Which of 10 crystals that contain nitrogen has a band gap of 4.1 eV, within 0.1 eV? The band gap is calculated with PBE in GPAW 26.7.0, one candidate at a time. Geometries come from an earlier relaxation with PBEsol.

The table gives the known mean atomic mass of every candidate.

```
candidate          mean atomic mass (u)
NbInN2 (P4/mmm)                   58.94
Si3N4 (I-43d)                     20.04
CdGe2SnN4 (Cm)                    54.05
Y3GaN4 (Cmmm)                     49.06
MnCu3N (P4/mmm)                   51.92
Sc2Al3GaN6 (C2/m)                 27.05
Zr3Hf3N4 (Cm)                     86.52
WMoN2 (Pmm2)                      76.95
ScInN2 (I-42d)                    46.95
NbN (rock salt)                   53.46
```

The mean atomic mass serves as a guide here, since earlier results for crystals that contain nitrogen show that a higher mean atomic mass mostly comes with a smaller band gap.

The calculation for MnCu3N, the first candidate, yields 0.0 eV.

Since that is too low, Si3N4, with a lower mean atomic mass of 20.04 u, is next. Result: 4.1 eV.

This is the crystal that was looked for. Total: two runs.